Target: minimum direct gap of 2.879 eV, tolerance 0.090 eV, among 12 crystals that contain gallium. Minimum direct gap is computed per candidate, using PBE in GPAW 26.7.0. Geometry came from a prior PBEsol relaxation.

Candidates with their known mean atomic mass:

```
candidate          mean atomic mass (u)
Sc2Zn2AlGaO8 (Pm)                    32
Ga2InAs2P (I-4m2)                    73
Ga2AsP (Pmn2_1)                      61
GaHO2 (Pmn2_1)                       26
GaInN2 (Pmc2_1)                      53
YScGaN3 (Imm2)                       41
AlGa5As6 (P31m)                      69
GaIn2P3 (I-4m2)                      65
GaInN2 (R3m)                         53
GaAlP2 (P2/m)                        40
GaCu2BiSe4 (I-4)                     90
Na3GaO3 (C2/m)                       27
```

The choice follows a trend seen before in crystals that contain gallium. A higher mean atomic mass there mostly means a smaller minimum direct gap.

1. Starting point GaCu2BiSe4, result 1.042 eV.
2. Result too low. Next candidate GaInN2 (Pmc2_1), mean atomic mass 53 u, lower than before. Result 0.573 eV.
3. The result for GaInN2 (Pmc2_1) moved away from the target, against the rule of thumb. Mean atomic mass is not all that counts. Result too low. Next candidate GaHO2, mean atomic mass 26 u, lower than before. Result 3.461 eV.
4. Line through the last two results: mean atomic mass ≈ 31 u. Nearest candidate left is Sc2Zn2AlGaO8 at 32 u. It gives 2.837 eV.

This crystal is the one the search was looking for.